This section determines, by LAK calculations in VASP, the strain along [100] under uniaxial stress that brings the minimum direct gap of PbGeO3 (Cm) to 0.994 eV with a tolerance of 0.007 eV. Prior to these calculations, all structures had been relaxed using LDA. It should be borne in mind that the workflow permits runs at -2, -1, 0, +1 and +2 % alone.

Run one is made at +1 % and gives 0.952 eV. That is too low, but which way to go is not yet known from one run. A trial at −1 % gives 0.889 eV. A straight line through the last two runs reaches the target at about +2.3 %. The nearest available setting is +2 %, which gives 0.991 eV. The target is reached to within tolerance, and the search ends.